We set out to find which pressure gives Al3O4 (Imma) a lattice parameter c of 8.080 Å, within 0.005 Å, by calculating with PBE in the unnamed code. Only certain settings are open to the calculations here, namely 0, 1.5, 3 and 6 GPa.

At 0 GPa, the starting point, the result is 8.129 Å. So far the value is too high. Since pressure usually shortens the lattice parameters, the next setting to try is 3 GPa, which gives 8.081 Å. That lies within the tolerance, and no further runs are needed.